# A target maximum zone-centre phonon frequency without LO shift among crystals of three elements

The aim is to find, among 11 crystals of three elements, one with a maximum zone-centre phonon frequency without LO shift of 775 cm⁻¹, within a tolerance of 20 cm⁻¹. The calculations use SevenNet-0 in SevenNet and are done one candidate at a time. Earlier calculations give the mean nearest-neighbour distance for every candidate, as shown in the following table.

```
candidate,structure,mean nearest-neighbour distance (Å)
HfGeO4,P4/nbm,1.874
Sn2SeS,P4/mmm,2.978
PtSnS4,Imma,2.435
TaCrC2,R-3m,2.139
Zr3InN4,Pm-3m,2.314
LiErAg2,P4/mmm,3.019
In3TlSb4,P3m1,2.870
Al2Cd3O6,R3m,2.045
Fe2NiPt,Pmmm,2.501
ZnHgF4,I4_1/amd,2.263
NaPbO2,P4/mmm,2.281
```

For crystals of three elements, earlier results suggest that a larger mean nearest-neighbour distance usually comes with a lower maximum zone-centre phonon frequency without LO shift, and the search follows this. For the first candidate, In3TlSb4, the maximum zone-centre phonon frequency without LO shift comes out as 160 cm⁻¹. The value lies below the target. The next candidate, HfGeO4, has a smaller mean nearest-neighbour distance of 1.874 Å and yields 768 cm⁻¹. This crystal meets the target of 775 cm⁻¹, and the search stops after two runs.